**Finding the biaxial strain in the (100) plane at which Al3Ga4As7 (Cm) reaches a given strain normal to the plane**

At what biaxial strain in the (100) plane does the strain normal to the plane of Al3Ga4As7 (Cm) reach -0.71 %, to within 0.10 %? We answer this with calculations using LDA in GPAW 26.7.0. The setting cannot be varied freely here, because results can be obtained at -2.4, -1.2, +1.2 and +2.4 % and at no other values.

At +2.4 %, the starting point, the result is -1.28 %. So far the value is too low. Since a crystal that is stretched in a plane usually gets thinner across it, the next setting should lie on the side that corrects this, and we therefore try -1.2 %, which gives 0.70 %. From a linear estimate through the last two runs, the target should lie near +1.4 %. The closest setting on offer is +1.2 %, which gives -0.67 %. The result lies within the tolerance, and the search for -0.71 % is complete after three runs.